### A search for volume per atom among crystals of two elements

Here we search 8 crystals of two elements for a volume per atom of 18.09 Å³, to within 0.40 Å³. Each candidate is calculated in turn with PBE, using VASP.

Each candidate's mean atomic mass is already available. Here they are.

| candidate | mean atomic mass (u) |
|---|---|
| LiF (C2) | 12.97 |
| PtGe3 (R-3m) | 103.24 |
| Ca3As (Cu3Au type) | 48.79 |
| Al2Ga (P6/mmm) | 41.23 |
| AlSe4 (I4/mmm) | 68.57 |
| WBi2 (fluorite) | 200.60 |
| Ge4P3 (Pm-3m) | 54.78 |
| LaSb (zinc blende) | 130.34 |

Previous results for crystals of two elements point to a simple pattern. Where the mean atomic mass is higher, the volume per atom is mostly larger as well, and the search follows that. For the first candidate, Ge4P3, the calculated volume per atom is 19.52 Å³. The result is above the target. Moving to a lower mean atomic mass, we try Ca3As (48.79 u), which gives 28.66 Å³. The result for Ca3As moved away from the target, against the rule of thumb, so mean atomic mass is not all that counts. The search goes on. To bring the value down, we take LiF, a crystal with a lower mean atomic mass of 12.97 u. The result is 12.16 Å³. A linear estimate from the last two results points to a mean atomic mass of about 25.84 u. The closest remaining candidate is Al2Ga (41.23 u), which gives 18.10 Å³. This crystal meets the target, so the search is done.